**Search over biaxial strain in its plane for the minimum direct gap of PtO2 (single layer)**

At which biaxial strain in its plane does PtO2 (single layer) have a minimum direct gap of 3.737 eV, within 0.005 eV? To be answered by HSE06@PBE calculations in GPAW 26.7.0. Geometry from a prior relaxation with PBEsol. Runs are available only at -1.6, -0.8, 0 and +1.6 %.

First run at 0 % gives 3.819 eV.

Value too high. Probe at −1.6 % to find the direction: 3.835 eV.

Wrong way. Try +1.6 %: 3.740 eV.

The result is close enough to 3.737 eV. Search ends.